Task: find the pressure at which Sr2TiSnO6 (P4/mmm) has a volume per atom of 12.370 Å³ (tolerance 0.030 Å³). Method: rigid-ion Morse, in LAMMPS 22 Jul 2025. Given: calculations can be carried out at 0, 2.5, 5 and 7.5 GPa and at no intermediate or further setting.

The first run is at 7.5 GPa and gives 12.229 Å³. The value is too low. Given that pressure lowers the volume per atom, the appropriate next setting is 2.5 GPa. The run with 2.5 GPa gives 12.564 Å³. Estimate (straight line, last two runs): 5.4 GPa. Available setting closest to it: 5 GPa, with 12.390 Å³. That meets the target of 12.370 Å³ within the tolerance, so no further run is needed.

The runs, in order of execution:

```
pressure (GPa),volume per atom (Å³)
7.5,12.229
2.5,12.564
5,12.390
```